We sought the pressure at which the density of InAlSb2 (P-4m2) reached 4.96 g/cm³ to within 0.03 g/cm³, using r2SCAN calculations in VASP. The search was limited to the settings for which runs were possible, namely 0, 2, 4 and 8 GPa.

We started at 2 GPa, which gave 5.15 g/cm³. The value was too high. Since pressure raises the density, the next run used 0 GPa, which gave 4.96 g/cm³. This met the target of 4.96 g/cm³ within the tolerance after two runs in total.